**Exercise: a search through crystals that contain antimony for a chosen maximum zone-centre phonon frequency without LO shift**

Using PET-MAD-S 1.6+D3(BJ) in UPET 0.3.1, we look for a crystal with a maximum zone-centre phonon frequency without LO shift of 191.2 cm⁻¹, within 7.0 cm⁻¹, among 13 crystals that contain antimony. The candidates are calculated one by one. The table below lists the bulk modulus for each candidate, taken from earlier calculations.

| candidate | bulk modulus (GPa) |
|---|---|
| In3SbSe4S2 (Cm) | 31.13 |
| Al2Ga3Sb3As2 (Imm2) | 57.50 |
| InBiSb4Te9 (Cm) | 29.78 |
| Bi2Sb4Te3Se6 (C2/m) | 35.67 |
| RuSb2 (Pnnm) | 120.40 |
| Sb6Te4Se4S (Cm) | 30.12 |
| Al3Sb2As (P3m1) | 56.59 |
| Sb2SeSI2 (Pmn2_1) | 20.54 |
| ScBi2SbTe6 (Cm) | 30.29 |
| Sb2S3 (R-3m) | 40.76 |
| Ga3In2SbAs4 (I-4m2) | 58.54 |
| InSbI6 (R3) | 12.95 |
| AlGa2Sb2As (Imm2) | 57.70 |

Among crystals that contain antimony, earlier results show the maximum zone-centre phonon frequency without LO shift mostly rising with the bulk modulus: a higher bulk modulus usually means a higher maximum zone-centre phonon frequency without LO shift. This guides the search.

For InBiSb4Te9, our first candidate, the calculation gives 175.8 cm⁻¹.

We need a higher result, which points to a higher bulk modulus. Bi2Sb4Te3Se6, with 35.67 GPa, gives 199.3 cm⁻¹.

Too high. Next is In3SbSe4S2, whose bulk modulus is lower, at 31.13 GPa. Its result is 304.1 cm⁻¹.

The result for In3SbSe4S2 moved away from the target, against the rule of thumb. So the bulk modulus is not all that counts. We continue the search. We need a lower result, which points to a lower bulk modulus. Sb6Te4Se4S, with 30.12 GPa, gives 193.6 cm⁻¹.

That meets the target of 191.2 cm⁻¹ within the tolerance, so this is the crystal we wanted.